Our task is to find the biaxial strain in the (001) plane at which CuSe (P4/nmm) has a Fermi velocity of 4.487 ×10⁵ m/s, within 0.020 ×10⁵ m/s. Calculations with PBE+SOC, run in FLEUR MaX-R8.1, will answer it. The atomic positions and cell shapes come from an earlier relaxation with PBE+D3(BJ). We can carry out runs at 0, +0.8, +1.6 and +2.4 % and at no other settings.

Starting at 0 %, we find 4.622 ×10⁵ m/s.

An extreme setting was used first, and it produced a value above what we want. The search can only go one way from there. The next run, with +0.8 %, gives 4.530 ×10⁵ m/s.

Right direction, not far enough. At +1.6 %, one step further, the result is 4.423 ×10⁵ m/s.

The search ends without a match. Of the two neighbouring settings +0.8 % and +1.6 %, whose results enclose 4.487 ×10⁵ m/s, +0.8 % comes closest with 4.530 ×10⁵ m/s, though still outside the tolerance. If we draw a straight line between the two results, it meets the target at about +1.12 %.

To keep track of the procedure, the table below shows every run in turn, from the first to the last.

\begin{tabular}{lr}
\hline
strain (\%) & mean Fermi velocity (×10⁵ m/s) \\
\hline
0 & 4.622 \\
0.8 & 4.530 \\
1.6 & 4.423 \\
\hline
\end{tabular}